## Search over pressure for a target minimum direct gap of Li2TaSbO6 (R3)

It is to be determined at which pressure the minimum direct gap of Li2TaSbO6 (R3) is 4.04 eV, with a tolerance of 0.02 eV. SCAN calculations in VASP 6.6.1 are used for this. Prior to these calculations, all structures were relaxed with PBE. The choice of setting is confined to 0, 3, 6, 9 and 12 GPa, as runs cannot be performed anywhere else.

A first run was made at 0 GPa, giving 3.78 eV. The first run used an extreme setting and gave too low a value. The search can therefore proceed in one direction only, and 6 GPa is selected next. The result is 3.96 eV.

Drawing a straight line through the last two results gives about 8.7 GPa for the target. At 9 GPa, the nearest setting available, 4.03 eV was found. The value is accepted, since it falls within the tolerance of the target. The search ends after three runs.